# Tuning SiSn3O8 (Pmmm) to a set strain normal to the plane through the biaxial strain in the (010) plane

The strain normal to the plane of SiSn3O8 (Pmmm) depends on the biaxial strain in the (010) plane. Which biaxial strain in the (010) plane gives 0.39 %, within 0.08 %? PET-OMat-S calculations in UPET are used to find out. Runs are available only at -2, -1, +1 and +2 %.

The search starts at +1 %. The result is −0.41 %. The value is too low, and a crystal that is stretched in a plane usually gets thinner across it. So −1 % comes next. It gives 0.42 %. This meets the target of 0.39 %. No further runs. Interpolating between the runs gives about −0.93 % for exactly 0.39 %.